The share of Re replaced by Os at which Re (hcp) reaches a target volume per atom

At which share of Re replaced by Os does the volume per atom of Re (hcp) reach 14.561 Å³, within 0.030 Å³? This is answered by calculations with PET-OMAD-S in UPET. The possible settings for a run are limited to 0, 12.5, 50, 87.5 and 100 %, so the answer has to be found among these values.

Run 1 is made at 87.5 %. It gives 13.945 Å³. A second run at 50 % is needed, as the value is too low and one point alone cannot show which way to go. It yields 14.199 Å³.

The value moved toward the target but did not reach it. Going further, to 12.5 %, gives 14.459 Å³. The last step was not yet far enough. The next setting, 0 %, lies beyond it and gives 14.559 Å³. With this the target of 14.561 Å³ is met within the tolerance, and the search is complete.